Finding the share of Ga replaced by Al that gives Ga2O3 (C2/m) the wanted lattice parameter b

For Ga2O3 (C2/m), we search for the share of Ga replaced by Al that gives a lattice parameter b of 3.0235 Å within 0.0060 Å, calculating each setting with PBE in the unnamed plane-wave code. Keep in mind that calculations are available only at 0, 25, 50, 75 and 100 %, so the answer has to be one of these settings.

At 25 %, the first calculation yields 3.0373 Å. This is too high, and one run does not tell us which way to go. A second run at 75 % gives 2.9823 Å. Since 25 % and 75 % bracket the target, the next run is at 50 %, in between. We obtain 3.0232 Å. This is within the tolerance, so the search stops here. Interpolated between the runs we made, the setting for exactly 3.0235 Å is about 49.5 %.